This search looks for the pressure at which the minimum optical phonon frequency of GaInP2 (R3m) hits 47 cm⁻¹ to within 1 cm⁻¹, using GFN1-xTB as implemented in tblite 0.8.0. Runs are possible only at 0, 1.5, 3 and 4.5 GPa.

The first run, at 0 GPa, gives 54 cm⁻¹.

The first run sat at one end of the available range and came out too high, so only settings on one side remain. The next run uses 3 GPa and gives 48 cm⁻¹.

That is close enough to 47 cm⁻¹ to count, so the search ends after two runs.